Matching a desired Debye temperature within crystals of space group Pmm2

The question is which of 10 crystals of space group Pmm2 has a Debye temperature of 388.7 K, within 10.0 K. Candidates were calculated one after another with MACE-MPA-0 using MACE 0.3.16.

The following table gives the volume per atom of the candidates, taken from earlier calculations.

| candidate | volume per atom (Å³) |
|---|---|
| Ag12Sn3Sb | 19.620 |
| Ti3NbO8 | 18.089 |
| Ba10Al10InPb | 32.855 |
| CaTi2PbO6 | 13.796 |
| La6LuSc | 34.484 |
| NaLiTa2O6 | 12.745 |
| Ti2TaCo8Ni | 11.880 |
| BaCaHf2O6 | 14.435 |
| Fe2Ni4PdPt | 12.478 |
| TaCo5CuRu | 12.205 |

For crystals of space group Pmm2, earlier results indicate that the Debye temperature is mostly lower where the volume per atom is larger. This was taken into account when the candidates were chosen.

The first candidate is La6LuSc, whose Debye temperature was calculated as 146.5 K. A crystal with a smaller volume per atom was needed after this low value, and Ti3NbO8, at 18.089 Å³, was calculated, giving 386.2 K. Since the result corresponds to the target of 388.7 K, this crystal was taken as the one sought.